Calculations with PBEsol in VASP are used to find the share of Br replaced by I at which the volume per atom of CsCdBr3 (cubic perovskite) comes to 39.49 Å³, to within 0.40 Å³. Calculations are available only at 0, 33.3, 66.7, 83.3 and 100 %.

Initially, a run is made at 33.3 %. It returns 35.62 Å³.

Since the result falls short of the target and the direction of the dependence is not yet known, a further run follows at 83.3 %. The result there is 39.63 Å³. The result meets the target of 39.49 Å³ within the tolerance, so the search stops after two runs.